Calculations with rVV10 in the unnamed plane-wave code are used to find the biaxial strain in the (100) plane at which H2C6S2I2O (P-1) has a strain normal to the plane of −0.56 %, to within 0.09 %. At settings other than -1, -0.5, +0.5 and +1 %, no runs could be done.

Starting at +0.5 % gives a value of −0.36 %.
Up to this point the value was too high. It is known that a crystal that is stretched in a plane usually gets thinner across it, so the search moved to +1 % and obtained −0.83 %.
The neighbouring settings +0.5 % and +1 % gave results on either side of −0.56 %, but neither came within the tolerance. The closer of the two was +0.5 %, with −0.36 %. A straight line between the two results reaches −0.56 % at about +0.71 %.